### Finding the biaxial strain in the (0001) plane that gives LiNbO2 (P6_3/mmc) a target density

This search asks at which biaxial strain in the (0001) plane the density of LiNbO2 (P6_3/mmc) reaches 5.771 g/cm³, within 0.020 g/cm³. PBEsol calculations in VASP 6.6.1 answer it. For this question, the data set offers runs at 0, +1, +2 and +3 % and nowhere else.

The search begins at 0 %, which gives 5.821 g/cm³.
The value so far is too high. Since stretching a crystal usually lowers its density, the search moves to +1 %, which gives 5.726 g/cm³.
Between 0 % and +1 % the result passes the target of 5.771 g/cm³, but both values stay outside the tolerance and no further setting is available. The best result is 5.726 g/cm³, at +1 %. A straight line through the two results reaches the target at about +0.5 %.